Calculations with PET-MAD-S 1.6, run in UPET, are used to locate the share of Si replaced by Ge at which the transverse speed of sound of Si (diamond) comes to 3.01 km/s, with a tolerance of 0.10 km/s. Calculations are available at 0, 25, 50, 75 and 100 % and at no other settings.

The first run, at 100 %, gives 2.60 km/s. The first run was placed at one end of the range of settings, and its result came out too low. Only settings on one side are left to try, so the search moves to 50 %, which gives 3.46 km/s. A straight line through the last two runs reaches the target at about 76 %. The nearest available setting is 75 %, which gives 3.01 km/s. This lies within the tolerance of the target, and the search ends after three runs.